Goal: an effective hole mass of 2.4 mₑ, within 0.1 mₑ, among 13 crystals that contain aluminium. The effective hole mass comes from LDA calculations in CP2K 2026.2, one candidate at a time. Structural relaxation was done beforehand with PBEsol.

The minimum direct gap of each candidate is known from earlier calculations and is listed below.

```
candidate          minimum direct gap (eV)
Al2CS (R3m)                            1.7
YAl2GaN4 (P-42m)                       2.6
MgAl4CdO8 (F-43m)                      3.5
LaScAlBiO6 (Pm)                        1.9
AlGa5As6 (Cm)                          0.4
Al2InAs3 (C222)                        1.0
MgAl2O4 (spinel)                       5.1
Al3InN4 (I4/mmm)                       3.0
Al2Ga3Sb4As (Cm)                       0.4
Al4AsP3 (R3m)                          2.2
AlGaO3 (R3c)                           3.9
Al2GaInP4 (Cm)                         1.6
YSc2Al3N6 (C2)                         1.6
```

For crystals that contain aluminium, earlier results suggest that a larger minimum direct gap mostly goes with a larger effective hole mass, and the choice of candidates follows this.

The first candidate is YAl2GaN4, and its effective hole mass comes out as 1.6 mₑ.

The result is below the target. I turn to a crystal with a larger minimum direct gap, AlGaO3 (3.9 eV), which gives 1.4 mₑ.

Against the tendency, AlGaO3 moved the value away from the target. Minimum direct gap is clearly not all that counts. I continue. Since the value is too low, a larger minimum direct gap is needed. MgAl2O4 has 5.1 eV and gives 2.4 mₑ.

With this, the crystal that meets the target of 2.4 mₑ is found, and the search ends.